I search 15 crystals that contain germanium for a Debye temperature of 840.6 K, allowing 10.0 K. One candidate at a time, I compute the Debye temperature with r2SCAN in the unnamed code. For each candidate I already know the mean nearest-neighbour distance from earlier calculations:

| candidate | structure | mean nearest-neighbour distance (Å) |
|---|---|---|
| WMoSiGe3 | Cm | 2.64 |
| WMoSiGe3 | Amm2 | 2.64 |
| Zr3TiNi4Ge4 | P-43m | 2.49 |
| GeTe | rock salt | 2.99 |
| Si3Ge5 | P-43m | 2.41 |
| SiGe3O8 | P2/m | 1.83 |
| FeCoRuGe | R-3m | 2.50 |
| Si6Ge2Sn3C | P3 | 2.26 |
| ZnGeP2 | P-4m2 | 2.34 |
| Hf6Ta2Si2GeC | C2 | 2.62 |
| MgGeN2 | P3m1 | 1.87 |
| W2Si3Ge | Amm2 | 2.60 |
| NaZnGe | P4/nmm | 2.74 |
| ZrTaGe2 | P4/mmm | 2.66 |
| RuWGe2 | Heusler | 2.66 |

In earlier results for crystals that contain germanium, the Debye temperature is mostly lower when the mean nearest-neighbour distance is larger. This tells me which candidate to try.

My first choice is MgGeN2, which gives 617.2 K. To bring the value up I need a smaller mean nearest-neighbour distance, so I calculate SiGe3O8 (1.83 Å) and find 846.7 K. The result is within the tolerance, so this is the crystal I wanted.